The share of Se replaced by Te that gives PtSeS (single layer) a chosen band gap

At which share of Se replaced by Te does the band gap of PtSeS (single layer) reach 1.508 eV? A deviation of 0.030 eV is allowed. The runs use PBE in Quantum ESPRESSO. The settings at which a calculation may be performed are restricted to 0, 33.3, 66.7 and 100 %.

A first calculation at 100 % gives 0.862 eV. The first run used a setting at one end of the range. Its result was too low. Only settings on one side remain. The next run uses 66.7 %. It gives 1.099 eV. Draw a straight line through the last two results. It meets the target near 9 %. The closest setting is 0 %, which gives 1.497 eV. The value is close enough to the target. No further runs are needed.

The table below lists every run. The runs appear in the order in which they were made.

| share replaced (%) | band gap (eV) |
|---|---|
| 100 | 0.862 |
| 66.7 | 1.099 |
| 0 | 1.497 |